## Search over shear strain between [001] and [110] for a target band gap of Mg3CdTe4 (P-43m)

For Mg3CdTe4 (P-43m), the shear strain between [001] and [110] is sought at which the band gap equals 1.74 eV to within 0.01 eV. The runs were made in VASP 6.6.1 with PBE. The runs are limited to 0, +1.12, +2.25 and +3.38 %, and no other settings can be calculated.

A first run was made at 0 %, giving 1.77 eV.
The first run used an extreme setting and gave too high a value. The search can therefore proceed in one direction only, and +2.25 % is selected next. The result is 1.70 eV.
The linear estimate based on the last two runs is about +1.0 %. Since +1.12 % is the nearest available setting, it was chosen, giving 1.74 eV.
This agrees with the target of 1.74 eV within the tolerance. The search is therefore completed, after three runs.